I want to find the biaxial strain in the (0001) plane at which Si (P6_3/mmc) has a mean nearest-neighbour distance of 2.3712 Å, within 0.0009 Å. For this, I run PBEsol calculations in ABINIT. The set of settings I can compute is fixed to 0, +1.5, +3 and +4.5 %, and no other setting can be checked.

My first calculation is at 0 %, with a result of 2.3467 Å. The result so far is too low. Since stretching a crystal usually moves its atoms apart, I move to +3 %, which gives 2.3734 Å. The target lies between the results at 0 % and +3 %, so I run at +1.5 %, which lies between them. It gives 2.3691 Å. I stop here with no setting inside the tolerance. The results for the adjacent settings +1.5 % and +3 % lie on either side of 2.3712 Å. Of these, +1.5 % comes closer, at 2.3691 Å. Interpolating linearly between them, I would expect the target at about +2.2 %.

The table below lists all runs described above, in the order in which I made them.

| strain (%) | mean nearest-neighbour distance (Å) |
|---|---|
| 0 | 2.3467 |
| 3 | 2.3734 |
| 1.5 | 2.3691 |